**Dependence of the volume per atom of Ta (P4_2/mnm) on biaxial strain in the (001) plane, with a search for a set value**

At which biaxial strain in the (001) plane the volume per atom of Ta (P4_2/mnm) reaches 18.60 Å³, within 0.01 Å³, is determined below by a series of SevenNet-0 calculations in SevenNet 0.13.0. The available runs are restricted to the settings -1, -0.5, 0, +0.5 and +1 %.

The initial run is made at 0 % and gives 18.72 Å³. It is known that stretching a crystal usually gives it more volume. With the present value too high, the appropriate next setting is −0.5 %, and it gives 18.66 Å³.

The last two results, joined by a straight line, reach the target at roughly −1.00 %. At −1 %, the nearest available setting, the result is 18.60 Å³. With this result the target of 18.60 Å³ is met within the tolerance, and the search ends.